The question was at which strain along [100] under uniaxial stress FeCoB (Amm2) would have a uniaxial stress of 7.5 GPa, to within 0.9 GPa. Calculations with PBE in VASP were used to answer it. For this question, the available settings were -3, -1.5, +1.5 and +3 %, and each run used one of these values.

The search began at +1.5 %, with a result of 4.0 GPa.

At this point the value was too low. From physics, more stretching needs more tensile stress. Following this, +3 % was run next and gave 7.7 GPa. As this was close enough to 7.5 GPa, the search was finished.